For ReMo3S8 (single layer), the biaxial strain in its plane that gives a mean nearest-neighbour distance of 2.4134 Å, within 0.0010 Å, is sought with PBE calculations in VASP 6.6.1. Only the settings -1, 0, +1 and +2 % are available for runs.

The first run, at 0 %, gives 2.3972 Å.

It is known that stretching a crystal usually moves its atoms apart. With the current value too low, the next setting is +1 %, giving 2.4058 Å.

On a straight line through the last two points, the target lies at about +1.9 %. A run at the nearest setting, +2 %, gives 2.4135 Å.

The result lies within tolerance, and the search is complete after three runs.